**Finding the biaxial strain in the (001) plane that gives Ta2AsP (Imm2) the wanted mean nearest-neighbour distance**

Here the target is a mean nearest-neighbour distance of 2.5323 Å for Ta2AsP (Imm2), within 0.0010 Å, and the quantity we vary is the biaxial strain in the (001) plane. Calculations are done with PBE in VASP. Keep in mind that calculations are available only at -3, -2, -1 and 0 %, so the answer has to be one of these settings.

We start at 0 % and obtain 2.5601 Å.

So far the result is too high. Recall that stretching a crystal usually moves its atoms apart. Following that, we try -2 % next and obtain 2.5413 Å.

A straight line through the last two runs reaches the target at about -3.0 %. The nearest available setting is -3 %, which gives 2.5328 Å.

That is within the tolerance, which ends the search after three runs.